A density of 5.900 g/cm³, within 0.020 g/cm³, was sought for Cd2Sn2SeS3 (Cm) by varying the pressure. All runs were performed with PBEsol in GPAW. The settings available for the runs are limited to 0, 2, 4 and 6 GPa.

The search was begun at 6 GPa, where 6.387 g/cm³ was obtained.

Because pressure raises the density, a value that is too high indicates on which side the next setting should lie. Accordingly, 4 GPa was tried, with a result of 6.242 g/cm³.

A straight line through the last two runs reaches the target at about −0.7 GPa. The nearest available setting, 0 GPa, gave 5.905 g/cm³.

This result is within the tolerance, so the search was concluded.